This search aims to identify, among 11 crystals of space group Cm, one whose minimum direct gap equals 3.54 eV within 0.10 eV. The minimum direct gap of each candidate is computed individually with HSE06 in VASP. The geometries were not optimized with the present method. They had been relaxed with PBEsol in advance.

The mean atomic mass is already known for each candidate and is listed in the following table.

<table>
<tr><th>candidate</th><th>mean atomic mass (u)</th></tr>
<tr><td>Al2In2PN3</td><td>45</td></tr>
<tr><td>Al3GaSb3P</td><td>68</td></tr>
<tr><td>NbVO5</td><td>32</td></tr>
<tr><td>Ge4PbTe3Se2</td><td>104</td></tr>
<tr><td>Na2HgSiTeSe3</td><td>80</td></tr>
<tr><td>Y2HfSiO7</td><td>45</td></tr>
<tr><td>MgMnTeSe</td><td>71</td></tr>
<tr><td>Si5Ge2</td><td>41</td></tr>
<tr><td>YSc2In3N6</td><td>51</td></tr>
<tr><td>Bi4Te3S3</td><td>131</td></tr>
<tr><td>Al4SbAs2P</td><td>51</td></tr>
</table>

In earlier results for crystals of space group Cm, the mean atomic masses and minimum direct gaps mostly move in opposite directions: a higher mean atomic mass goes with a smaller minimum direct gap. The search draws on this. The first candidate is Bi4Te3S3, with a calculated minimum direct gap of 0.84 eV. The result lies below the target. Moving to a lower mean atomic mass, the next candidate is Na2HgSiTeSe3 (80 u), which gives 1.85 eV. To bring the result up, a candidate with a lower mean atomic mass is needed. The next calculation is for Al4SbAs2P, with a mean atomic mass of 51 u, and gives 1.68 eV. With Al4SbAs2P, the search moved away from the target rather than toward it, in contradiction to the rule of thumb. Evidently more than the mean atomic mass is involved. The search is carried on from here. Because the result lies below the target, the choice falls on a crystal with a lower mean atomic mass, namely Si5Ge2 (41 u). The calculated value is 1.29 eV. The result for Si5Ge2 moved away from the target, contrary to the rule of thumb, which shows that the mean atomic mass is not the only factor. The search continues. Since the value falls short of the target, the next candidate should have a lower mean atomic mass. The calculation for NbVO5, whose mean atomic mass is 32 u, gives 3.49 eV. This satisfies the tolerance, so the crystal is the one sought. The search required five runs in total.